## TiRu2W (P4/mmm): finding the right biaxial strain in the (001) plane for a target density

Task: tune the biaxial strain in the (001) plane until TiRu2W (P4/mmm) has a density of 12.63 g/cm³, within 0.02 g/cm³. All runs are r2SCAN in GPAW. The available settings are limited to -4.5, -3, -1.5 and 0 %, and the answer must be sought among these.

We started at 0 % and got 12.33 g/cm³. -1.5 % is the next setting to try, since the current value is too low and stretching a crystal usually lowers its density. It comes out at 12.49 g/cm³. Going by a linear estimate, about -2.8 %. The nearest setting is -3 %, giving 12.64 g/cm³. Close enough to 12.63 g/cm³, so we're done.